# A wanted band gap for WS2 (P6_3/mmc), reached by changing the biaxial strain in the (0001) plane

At which biaxial strain in the (0001) plane does the band gap of WS2 (P6_3/mmc) come to 0.88 eV? The tolerance is 0.06 eV. Runs are done with TASK in GPAW. The crystal structures were relaxed beforehand with PBE+D3(BJ). The available settings are 0, +1.5, +3 and +4.5 %. No others can be run.

The search starts at +1.5 %, which gives 1.04 eV.
The value lies above the target. A second run at 0 % should show the direction. It gives 1.18 eV.
A straight line through the last two runs reaches the target at about +3.2 %. The nearest available setting is +3 %. It gives 0.74 eV.
The target 0.88 eV lies between the results for +1.5 % and +3 %. These two are neighbours among the available settings. Both results are outside the tolerance. The closest is +3 %, at 0.74 eV. Linear interpolation puts the target at about +2.3 %.

Below is the full list of runs, kept in the order they were made.

```
strain (%)  band gap (eV)
1.5                  1.04
0                    1.18
3                    0.74
```